### Ti2NbVO8 (C2/m): locating the pressure that yields a chosen lattice parameter b

The aim is to find the pressure that brings the lattice parameter b of Ti2NbVO8 (C2/m) to 5.8455 Å, within a tolerance of 0.0020 Å. The calculations are carried out with LDA in SIESTA 5.4.2. The accessible settings are limited to 0, 1.5, 3 and 6 GPa, and the answer is therefore confined to these values.

The series began at 6 GPa, with a result of 5.8171 Å.
Given that pressure usually shortens the lattice parameters, a value that is too low indicates on which side the next setting should lie. Accordingly, 3 GPa was chosen and gave 5.8356 Å.
The last two results, joined by a straight line, indicate roughly 1.4 GPa. At 1.5 GPa, the closest setting, the result was 5.8445 Å.
The result agrees with the target of 5.8455 Å within the tolerance, so no further runs are needed. The search took three runs.